## Which of the crystals of space group Pm-3m has the wanted elastic constant C12

The task is to find, among 13 crystals of space group Pm-3m, a crystal with an elastic constant C12 of 83 GPa, within 8 GPa. We calculate the elastic constant C12 for one candidate after another, with SevenNet-l3i5 in SevenNet 0.13.0.

From earlier calculations, the mean nearest-neighbour distance of each candidate is already known. The values are listed below.

| candidate | mean nearest-neighbour distance (Å) |
|---|---|
| MgSc3O | 2.4283 |
| Y3AlN4 | 2.3982 |
| YC6 | 1.5594 |
| Ca3MgO | 2.7233 |
| SiPb3O | 2.7424 |
| Sc3CuO | 2.3409 |
| Mg3SnO | 2.3398 |
| Ca3BiN | 2.6626 |
| Al3NiN | 2.1117 |
| Ca3AsN | 2.5814 |
| InFe3C | 2.0919 |
| Ca3SbN | 2.6392 |
| La3ZrO | 2.7523 |

In earlier results for crystals of space group Pm-3m, crystals whose mean nearest-neighbour distance is larger mostly have an elastic constant C12 that is lower. This gives us a reasonable order in which to try the candidates. We start the search with Ca3MgO and obtain 22 GPa. Since the value is too low, the next candidate should have a smaller mean nearest-neighbour distance. We take MgSc3O, with 2.4283 Å, which gives 82 GPa. This is close enough to the target, so we have found the crystal in question.